The question is at which biaxial strain in the (001) plane the volume per atom of ZrHf4Pb5O15 (Cmm2) reaches 14.65 Å³, within 0.03 Å³. Calculations with MACE-MPA-0 in MACE 0.3.16 answer it. Runs are available only at -1, 0, +1 and +2 %.

The search starts at +1 %. The result is 14.86 Å³.
The last result was too high. The next setting was chosen on the side indicated by a known effect. That effect is that stretching a crystal usually gives it more volume. With 0 %, the value is 14.70 Å³.
The result is closer but not yet there. A run further on, at -1 %, gives 14.57 Å³.
The search ends without a match. The target of 14.65 Å³ falls between the results for -1 % and 0 %. These are adjacent settings. Neither is within the tolerance. 0 % comes closest, at 14.70 Å³. Interpolating linearly gives about -0.4 %.